Suppose we need Mg5ZnO6 (P31m) with a maximum zone-centre phonon frequency without LO shift of 660.77 cm⁻¹, within 5.00 cm⁻¹. Which pressure achieves this? Calculations with PBEsol in VASP will tell. Calculations are available only at the following settings: 0, 5, 10, 15 and 20 GPa.

Starting at 0 GPa, the calculation yields 553.97 cm⁻¹. Here the first result is too low, and it came from an extreme setting. That leaves settings on one side only. Taking 10 GPa next, we obtain 602.05 cm⁻¹. Next, a straight line through the two latest points suggests about 22.2 GPa. The nearest available choice, 20 GPa, yields 657.46 cm⁻¹. Here the result meets the target within the tolerance, and the search is complete after three runs.